**Tuning the lattice parameter c of GaAlAs2 (P-4m2) by share of As replaced by P**

Goal: find the share of As replaced by P that brings the lattice parameter c of GaAlAs2 (P-4m2) to 5.653 Å, give or take 0.003 Å. Method: GFN1-xTB, code: tblite. Only 0, 25, 50, 75 and 100 % are available as settings for a run.

Our first setting is 50 %. It gives 5.604 Å.

Too low, but one point says nothing about the direction. A second run at 100 % gives 5.588 Å.

The last step went the wrong way, so we go to the other side, to 25 %. It gives 5.623 Å.

The last step went the right way but not far enough, so we go further, to 0 %. It gives 5.651 Å.

This is within the tolerance, and the search is complete after four runs.